Which of the point defects in crystals that contain zirconium reaches a given substitution energy

This part of the data set asks which of 12 point defects in crystals that contain zirconium has a substitution energy of 1.023 eV, within 0.200 eV. The substitution energy is calculated for one candidate at a time with HSE06 in the unnamed plane-wave code. The table below lists the distance to the site's neighbours of each candidate, taken from earlier calculations.

```
candidate  crystal structure                      defect  mean distance to neighbours (Å)
ZrHfSn                 P-62m  Ti-doped, cell of 27 atoms                            2.773
Zr5C3N2                 R-3m  Ti-doped, cell of 30 atoms                            2.251
ZrZnN2                  P3m1  Si-doped, cell of 36 atoms                            2.514
Sc9ZrIn2              P4/mmm  Hf-doped, cell of 24 atoms                            3.207
ZrNi2Si2              I4/mmm  Ta-doped, cell of 25 atoms                            2.945
ZrAl2Ga               I4/mmm  Sn-doped, cell of 36 atoms                            2.977
ZrB2                  P6/mmm   V-doped, cell of 24 atoms                            2.473
LiZrAlPd               F-43m  Na-doped, cell of 32 atoms                            2.802
Zr2InN              P6_3/mmc   P-doped, cell of 32 atoms                            2.432
BaZrO3                I4/mcm   V-doped, cell of 40 atoms                            1.984
ZrAg5                 P4/mmm  Cd-doped, cell of 24 atoms                            3.007
ZrSiO4              I4_1/amd  Ge-doped, cell of 36 atoms                            1.724
```

Within point defects in crystals that contain zirconium, previous results show an opposite trend between the two properties: as the distance to the site's neighbours increases, the substitution energy mostly decreases. The next candidate is chosen with this in mind.

The first candidate is Sn-doped ZrAl2Ga, and its substitution energy comes out as 0.473 eV.

That is below the target. The next candidate therefore has a smaller distance to the site's neighbours: Na-doped LiZrAlPd, at 2.802 Å, which gives 1.674 eV.

A linear estimate from the last two results places the target near a distance to the site's neighbours of 2.897 Å. The closest remaining candidate is Ta-doped ZrNi2Si2, at 2.945 Å. It gives 1.619 eV.

This search did not find a matching crystal in three runs. Its results, read together with the search rule, place the wanted distance to the site's neighbours between 2.945 Å and 2.977 Å. No untried candidate has a distance to the site's neighbours within those bounds. The closest value obtained was 0.473 eV, for Sn-doped ZrAl2Ga.